### Which of the crystals of three elements meets a target minimum direct gap

Among 9 crystals of three elements, one with a minimum direct gap of 4.26 eV, within 0.20 eV, is sought. Each candidate gets a separate PBEsol+D3(BJ) calculation in Quantum ESPRESSO 7.5. Structures come from a prior relaxation with PBE+D3(BJ).

Known mean atomic masses of the candidates:

| candidate | structure | mean atomic mass (u) |
|---|---|---|
| Ga2TeSe | R3m | 87 |
| GaInS2 | P-6m2 | 62 |
| Al4SeS3 | P3m1 | 35 |
| SbAsF6 | Pm | 39 |
| Sn5Se7S3 | Cm | 83 |
| Ag4I3Cl | P3m1 | 106 |
| ZnCdCl4 | C2/m | 53 |
| GaInSe2 | P-6m2 | 86 |
| Sb2Te2Se | R3m | 116 |

Earlier results for crystals of three elements show that a higher mean atomic mass mostly goes with a smaller minimum direct gap. This guides the choice.

First calculated is Ag4I3Cl: 0.98 eV. The value falls short of the target, which points to a lower mean atomic mass. ZnCdCl4, with 53 u, gives 3.68 eV. By a linear estimate from the last two results, the target lies near a mean atomic mass of 42 u. The closest candidate left is SbAsF6 (39 u), which yields 4.99 eV. The search closes here. From the results and the rule used to pick candidates, the wanted mean atomic mass lies between 39 u and 53 u, and none of the untried crystals has a value in that range. Closest so far: ZnCdCl4, with 3.68 eV.